# Locating a required minimum direct gap among crystals that contain cadmium

This experiment searches 12 crystals that contain cadmium for a minimum direct gap of 1.105 eV, with a tolerance of 0.100 eV. The minimum direct gap of each candidate is obtained separately with PBE+D3(BJ) in CP2K. Before these calculations, all structures were relaxed with PBEsol.

The mean atomic mass of each candidate is already known and is listed below.

```
candidate           mean atomic mass (u)
MgZnCdTe3 (P3m1)                    97.5
Zn3Cd2HgS6 (P3m1)                   67.8
Cd2P3I (C2/c)                       74.1
ZnCd7S8 (P3m1)                      69.3
ZnCd7Se8 (P3m1)                     92.8
Cs2CdS2O6 (R-3m)                    48.9
Zn3Cd2HgTe6 (P3m1)                 115.6
CdSe2O5 (C2/c)                      43.8
SrCdF4 (P4/mmm)                     46.0
Cs2CdSe2O6 (R-3m)                   57.5
Zn3Cd2HgSe6 (P3m1)                  91.3
CaCd2Sb2 (P-3m1)                   101.7
```

For crystals that contain cadmium, previous results show that the minimum direct gap is mostly smaller where the mean atomic mass is higher. The next candidate is chosen with this in mind.

1. The calculation of Cs2CdSe2O6, as first candidate, yields 3.910 eV.
2. The result exceeds the target. The next candidate therefore has a higher mean atomic mass: MgZnCdTe3 (97.5 u), which gives 1.084 eV.

This is the crystal that was sought, and the search ends.